This section searches for the pressure that gives KLaHfNbO6 (F-43m) a mean nearest-neighbour distance of 2.165 Å, within 0.001 Å, using PBEsol in Quantum ESPRESSO. Only the settings 0, 1.5, 3 and 4.5 GPa can be used for runs.

At 3 GPa, the first calculation gives 2.163 Å.
The next run uses 1.5 GPa. It was chosen because the value so far is too low and because pressure usually brings the atoms closer together. The result is 2.169 Å.
The workflow stops here and reports that no setting reaches the target. The target of 2.165 Å lies between the results of the adjacent settings 1.5 GPa and 3 GPa, and neither is within the tolerance. Of the two, 3 GPa is closer, giving 2.163 Å. A linear estimate between them suggests about 2.5 GPa.